Here the question is at what biaxial strain in the (0001) plane the volume per atom of GeO2 (P3_221) comes to 14.604 Å³ within 0.040 Å³, and it is answered by PBE calculations run in VASP. At -1.2, 0, +1.2 and +2.4 %, and at no other setting, runs could be performed.

A value of 14.364 Å³ is obtained in the first run, at 0 %.

Given that stretching a crystal usually gives it more volume, and that the value so far is too low, the next setting is +1.2 %. It gives 14.622 Å³. This lies within the tolerance, so the search ends here.